We ask at which strain along [100] under uniaxial stress the transverse strain of Al3InAs2P2 (Pmm2) reaches −0.46 %, within 0.05 %, and answer with MACE-MPA-0 calculations in MACE. The answer has to come from a fixed set of settings, because runs are possible only at -1.6, -0.8, +0.8 and +1.6 %.

At −0.8 %, our first run yields 0.24 %. So far the result is too high. We know that a crystal that is stretched in one direction usually shrinks across it. This points us to +1.6 %, and the run there gives −0.48 %. That value lies close enough to the target, −0.46 %, and we stop after two runs.